Finding the strain along [100] under uniaxial stress that sets the density of AlGaIn2O6 (Cm)

Goal: find the strain along [100] under uniaxial stress that gives AlGaIn2O6 (Cm) a density of 5.76 g/cm³, to within 0.01 g/cm³. Each run is a PBE calculation in VASP 6.6.1. The search is limited to -2.4, -1.2, 0, +1.2 and +2.4 %. Runs at other settings are not possible.

The first run, at 0 %, gives 5.81 g/cm³. So far the result is too high. We know that stretching a crystal usually lowers its density. This points to +1.2 %, which gives 5.78 g/cm³.

From the last two runs, a straight line hits the target at roughly +2.0 %. At +2.4 %, the closest setting, the result is 5.76 g/cm³. This lies within the tolerance of the target. The search took three runs.